## Determination of the number of layers that gives WS2 (P6_3/mmc) a prescribed ionisation energy

Calculations with LDA in GPAW are used to find the number of layers at which the ionisation energy of WS2 (P6_3/mmc) comes to 5.93 eV, allowing a deviation of 0.03 eV. It should be understood that results can be obtained solely at 1, 2, 3 and 4 layers.

Starting at 4 layers, one obtains 5.31 eV. A value that is too low at the extreme setting used first confines the search to one side. Accordingly, the next run is made at 3 layers and gives 5.36 eV. Proceeding further in the same direction, the next run is made at 2 layers. It gives 5.50 eV. The previous step was in the correct direction but insufficient. Continuing to 1 layer gives 5.95 eV. At 1 layer the result, 5.95 eV, is within the required tolerance. The search is complete after four runs.